# Search for a target band gap among crystals that contain indium

The aim is a crystal among 8 crystals that contain indium whose band gap is 1.96 eV, within 0.10 eV. The band gap is obtained with HSE03 in VASP 6.6.1 for one candidate after another. All calculations use crystal structures relaxed previously with PBEsol. Below, each candidate is listed with its known mean atomic mass.

```
candidate   structure  mean atomic mass (u)
Na3InCo2O6       C2/m                 33.14
AlInO3            R3c                 37.96
InAlSb2          P3m1                 96.33
ScAl2InN4        P2/m                 33.72
TaInS2          P-6m2                 89.97
GaInBi2           R3m                150.63
Ga2InB2P5       I-4m2                 43.08
AlIn2Sb2N       I-4m2                 85.69
```

Earlier results for crystals that contain indium show that those with a higher mean atomic mass mostly have a smaller band gap. This trend guided the choice of candidates.

1. A first calculation for AlInO3 yields 3.82 eV.
2. The target lies below this value, so TaInS2, at a higher mean atomic mass of 89.97 u, is calculated next: 0.00 eV.
3. With the value too low, the next candidate is Ga2InB2P5, with a lower mean atomic mass (43.08 u). It yields 1.00 eV.

The results so far and the rule guiding the search place the wanted crystal at a mean atomic mass between 37.96 u and 43.08 u. No untried candidate falls in this range. The closest result was that of Ga2InB2P5, at 1.00 eV.